This search targets a mean nearest-neighbour distance of 2.700 Å, within 0.006 Å, for WMo (Imma), varying the thickness of a film with (001) faces. All runs use r2SCAN in the unnamed code. Calculations are available only at the following settings: 4.5, 9, 13.5 and 18 Å.

A first calculation at 9 Å gives 2.664 Å. Too low so far. The direction cannot be inferred from a single run, so the next run is at 4.5 Å, with a result of 2.572 Å.

Moving in the opposite direction, the next run at 13.5 Å gives 2.682 Å, as the previous step led away from the target. Not far enough yet, though in the right direction. At 18 Å, further along, the result is 2.697 Å. The deviation from the target is within the tolerance. The search therefore ends.

The table below lists all runs described above, in the order in which they were made.

```
thickness (Å)	mean nearest-neighbour distance (Å)
9	2.664
4.5	2.572
13.5	2.682
18	2.697
```